We looked for a crystal with a band gap of 2.652 eV, within 0.200 eV, among 13 crystals of three elements. Each candidate was calculated in turn with GLLB-SC in GPAW 26.7.0. The crystal structures had been relaxed beforehand with r2SCAN.

The mean atomic mass of each candidate was already known and is listed in the following table.

| candidate | structure | mean atomic mass (u) |
|---|---|---|
| K3InCl6 | Fm-3m | 44 |
| Na2SeO4 | Cmcm | 27 |
| NaTaN2 | R-3m | 58 |
| KTaO3 | Cmmm | 54 |
| AlInAs2 | P3m1 | 73 |
| Mg2TeSe | P3m1 | 64 |
| Ge2PbTe3 | Immm | 123 |
| Al3GaSb4 | P-43m | 80 |
| Sr2SeS | R-3m | 72 |
| Rb2SnI6 | Fm-3m | 117 |
| Ga7BP8 | Pm | 47 |
| BeHgS2 | R3m | 68 |
| K2ZrO3 | Pnma | 36 |

In choosing among the candidates, use was made of earlier results for crystals of three elements: those with a higher mean atomic mass had mostly shown a smaller band gap.

For Rb2SnI6, the first candidate, the band gap was 0.730 eV. As the value was below the target, Al3GaSb4 was calculated next, having a lower mean atomic mass, 80 u. It gave 0.862 eV. Too low a value led to NaTaN2, whose mean atomic mass of 58 u was lower. The calculation gave 2.616 eV. The crystal examined last was accordingly the one being looked for.